At which pressure does the lattice parameter a of TlBiS2 (R-3m) come to 4.0189 Å? We accept results within 0.0060 Å. The calculations use PET-OMAD-S in UPET. Only the following settings are possible for the runs: 0, 2, 4 and 6 GPa.

We begin with a run at 0 GPa. It gives 4.0678 Å. The result was too high, so the setting had to change. From physics, pressure usually shortens the lattice parameters. This points to 4 GPa, which gave 3.9808 Å.

A linear estimate from the last two runs gives about 2.2 GPa. The closest setting we have is 2 GPa. The run there gives 4.0191 Å. This result is within the tolerance. The search took three runs in total.